## Finding the biaxial strain in the (0001) plane that gives W4SeS7 (P3m1) the wanted volume per atom

The target is a volume per atom of 17.87 Å³ for W4SeS7 (P3m1), within 0.03 Å³, and the setting to be found is the biaxial strain in the (0001) plane. All runs use PBE+D3(BJ) in VASP. The available settings are limited to -1, -0.5, 0, +0.5 and +1 %, and no runs are possible between or beyond them.

A first run at 0 % gives 17.70 Å³.
With the result too low, the choice of the next setting follows from the fact that stretching a crystal usually gives it more volume. Running +0.5 % gives 17.85 Å³.
At +0.5 %, the result is 17.85 Å³, which meets the target. The search took two runs.